# Search for a given static permittivity among crystals of space group P31m that contain sulfur

Calculations with PBEsol in VASP, done one candidate at a time, are used to find which of 12 crystals of space group P31m that contain sulfur has a static permittivity of 7.2 within 0.2.

Each candidate's band gap, taken from earlier calculations, is shown in the following table.

```
candidate      band gap (eV)
MgZn5S6                  2.3
Mg6SeS5                  3.1
MgCd5S6                  1.4
Mg3ZnCd2Se3S3            1.6
Zn3SiGe2C3S3             1.4
MgZn3Cd2S6               1.7
Mg5CdS6                  2.9
Zn6Se5S                  1.4
Zn3Si2GeC3S3             1.3
Mg2Zn3CdS6               2.1
Mg5ZnS6                  3.1
Mg3Zn2CdSe3S3            1.7
```

In earlier results for crystals of space group P31m that contain sulfur, crystals whose band gap is larger mostly had a lower static permittivity. The search follows this rule within the family.

The search opens with MgCd5S6, whose static permittivity comes out as 8.9.

Since the result exceeds the target, MgZn5S6 follows, its band gap being larger at 2.3 eV. The result is 8.5.

Too high a value calls for a larger band gap. The candidate Mg5CdS6, with 2.9 eV, is calculated next and gives 7.1.

Here the crystal that was looked for is found, and no further candidates are needed.